Among 14 crystals of space group Pmm2, which has a mean nearest-neighbour distance of 2.59 Å? We accept a deviation of 0.03 Å. The mean nearest-neighbour distance comes from PET-MAD-S 1.6 calculations in UPET, one candidate at a time.

The candidates and their known mean atomic mass are as follows.

```
candidate   mean atomic mass (u)
ScAuSn2O6                  57.53
Al3InAsP3                  45.45
YZrHf2                    134.28
TaNb3Sb4                  118.34
Zr2CdPbS6                  69.44
AlAsPN                     36.72
AlGaInAsP2                 58.07
ZrWC2                      74.77
HfTi3Si4                   54.30
Cu3Au                      96.90
KYPt2Bi2                  156.02
Sc3InN4                    38.21
Zr2HfTiO8                  44.73
InSbAsP                    85.62
```

A guide for crystals of space group Pmm2: when the mean atomic mass is higher, the mean nearest-neighbour distance is mostly larger. Earlier results show this. We start with YZrHf2, which gives 3.21 Å. The value is too high. Next comes Zr2CdPbS6, whose mean atomic mass is lower, at 69.44 u. It gives 2.51 Å. A straight line through the last two results puts the target at a mean atomic mass of about 76.85 u. The closest remaining candidate is ZrWC2, at 74.77 u. It gives 2.23 Å. The result for ZrWC2 moved away from the target, against the rule of thumb. So mean atomic mass is not all that counts. The search goes on. Since the value is too low, the next candidate has a higher mean atomic mass. That is TaNb3Sb4, with 118.34 u. Its result is 2.80 Å. With a straight line through the last two results, we expect the target near a mean atomic mass of 102.29 u. We take Cu3Au (96.90 u) and get 2.58 Å. The target was 2.59 Å, and this crystal meets it. We stop after five runs.